Finding the pressure for a target density in Ru (hcp)

The workflow varies the pressure for Ru (hcp). It stops when the calculated density is within 0.010 g/cm³ of 12.560 g/cm³. All runs use EAM in LAMMPS 22 Jul 2025. Calculations are restricted to the settings 0, 4, 8, 12 and 16 GPa.

A first calculation is made at 0 GPa. It returns 12.359 g/cm³. The current value is too low. It is known that pressure raises the density. The search therefore moves to 4 GPa, which gives 12.459 g/cm³. A linear estimate from the last two runs puts the target near 8.0 GPa. The closest setting that can be used is 8 GPa. It gives 12.516 g/cm³. The last two results define a straight line. This line meets the target at about 11.1 GPa. The next run uses the nearest setting, 12 GPa, and gives 12.561 g/cm³. The target of 12.560 g/cm³ is reached within the tolerance. The search stops after four runs.